Among 8 crystals of four elements, we look for a Debye temperature of 490 K within 10 K. Candidates are run one after another with SevenNet-l3i5 in SevenNet. Below, each candidate is listed with its mean nearest-neighbour distance from earlier calculations.

```
candidate            mean nearest-neighbour distance (Å)
ZnCu2GeSe4 (I-4)                                  2.4299
ZrV3Si2Ge2 (Pm)                                   2.4843
VGaSi2O8 (I-4m2)                                  1.6912
BaNaVF6 (P312)                                    2.0973
Hf2TiNbO8 (P2/m)                                  2.0383
MgZnCdSe3 (P3m1)                                  2.5616
FeCoNiPt (Pmmm)                                   2.5524
Al10GaInAs12 (Amm2)                               2.4894
```

Guiding the search is a trend seen earlier in crystals of four elements, whose members with a larger mean nearest-neighbour distance mostly show a lower Debye temperature. For FeCoNiPt, the first candidate, the result is 367 K. Below target, so we choose a smaller mean nearest-neighbour distance. ZnCu2GeSe4 (2.4299 Å) gives 234 K. With ZnCu2GeSe4, the value moved away from the target despite the rule of thumb. Since mean nearest-neighbour distance does not settle it alone, the search continues. With the result too low, we turn to VGaSi2O8, which has a smaller mean nearest-neighbour distance (1.6912 Å). Result: 643 K. The linear estimate from the last two results is a mean nearest-neighbour distance of about 1.9675 Å. Hf2TiNbO8, with 2.0383 Å, is nearest among those left and gives 491 K. With this result, the crystal that was looked for is found after four runs.